**Dependence of the formation energy of ZrPbS3 (Pnma) on share of Zr replaced by Hf**

For ZrPbS3 (Pnma), the share of Zr replaced by Hf is sought that gives a formation energy of −1.2776 eV/atom to within 0.0010 eV/atom. Each setting is evaluated with LDA in Quantum ESPRESSO. Calculations are available only at 0, 25, 50, 75 and 100 %, so the question can be answered only for these settings.

The first run, at 100 %, gives −1.2855 eV/atom. Because the opening run at the extreme end of the range already produced a value below the target, the search could move in one direction only. At 50 % the result was −1.2758 eV/atom.

The target lies between the results at 50 % and 100 %, so the next run is made at 75 %, between the two. It gives −1.2807 eV/atom. The target −1.2776 eV/atom falls between the results for 50 % and 75 %, which are adjacent settings. Both miss the tolerance. Closest: 50 %, at −1.2758 eV/atom. A straight line between the two results crosses the target near 59 %.